The question here concerns Ga2AsP (R3m): what strain along [11-20] under uniaxial stress brings its uniaxial stress to 1.080 GPa, give or take 0.200 GPa? Calculations with PBE, carried out in VASP, provide the answer. A run is possible at each of -2, -1, +1 and +2 %, and these are the only settings we can use.

The search opens with a run at −1 %, and the result is −1.200 GPa. The result up to this point is too low. It is known that more stretching needs more tensile stress, so the setting has to be shifted accordingly, and with +2 % the calculation gives 2.217 GPa.

Drawing a straight line through the two latest results, we expect the target near +1.0 %. We therefore run at +1 %, the closest setting available, and obtain 1.139 GPa. This meets the target of 1.080 GPa within the tolerance, and so the search is finished.